Search among crystals of space group P-6m2 for a specified minimum direct gap

To find which of 12 crystals of space group P-6m2 reaches a minimum direct gap of 1.10 eV (within 0.08 eV), candidates were run one by one with PBEsol in ABINIT.

The table below lists the formation energy of each candidate, taken from earlier calculations.

```
candidate  formation energy (eV/atom)
Li6AsN                        -0.4427
Sc5InN6                       -1.6216
GaInBi2O6                     -1.4138
ScAlN2                        -1.5551
ScInN2                        -0.8915
AlGaIn2O6                     -2.0566
Mg3ZnO4                       -2.3835
Mg3ZnS4                       -1.2093
Mg3ZnSe4                      -0.9975
SiSn                           0.1347
Sc2AlGaO6                     -3.0659
Sc5GaN6                       -1.6784
```

Guided by earlier results for crystals of space group P-6m2, where a higher formation energy mostly came with a smaller minimum direct gap, the search picks candidates accordingly.

The first candidate is GaInBi2O6, and its minimum direct gap comes out as 1.89 eV.

Too high. Moving to a higher formation energy, the next candidate is Li6AsN (-0.4427 eV/atom), which gives 1.12 eV.

The crystal meets the requirement, so no further candidates are checked. Total: two runs.